Finding the shear strain ε_xy that gives CdTe (zinc blende) its target energy above the undeformed crystal

This memo tracks a search: for CdTe (zinc blende), what shear strain ε_xy brings the energy above the undeformed crystal to 1.2 meV/atom within 0.2 meV/atom? Each run uses PBE in the unnamed code. The settings available for runs are +0.57, +0.86, +1.14, +1.43, +1.71 and +2 %, and only those.

At +0.57 %, the first result is 0.3 meV/atom.
So far the result is too low. We know that the energy rises as the crystal is deformed further, so that points to +1.14 % as the next setting. It gives 1.1 meV/atom.
The search ends here, since this is within the tolerance. Total: two runs.